### Finding the strain along [010] under uniaxial stress at which ZnAl6SnN8 (Pm) reaches a target band gap

Here the strain along [010] under uniaxial stress is varied until the band gap of ZnAl6SnN8 (Pm) comes to 2.202 eV, allowing 0.010 eV either way. Each run is a PBEsol+D3(BJ) calculation in GPAW. For the structures themselves, a relaxation with PBE was done first, and these calculations start from it. Runs can be set up at -4.5, -3, -1.5 and 0 %, but not at any setting other than these.

The first run, at -4.5 %, gives 1.960 eV. The first run used a setting at one end of the range, and its value came out too low. That leaves only the settings on one side, so the next run uses -1.5 %. It gives 2.132 eV. Fitting a straight line to the last two runs gives roughly -0.3 %. Taking the nearest available setting, 0 %, the result is 2.199 eV. That falls within the tolerance around the target, which ends the search.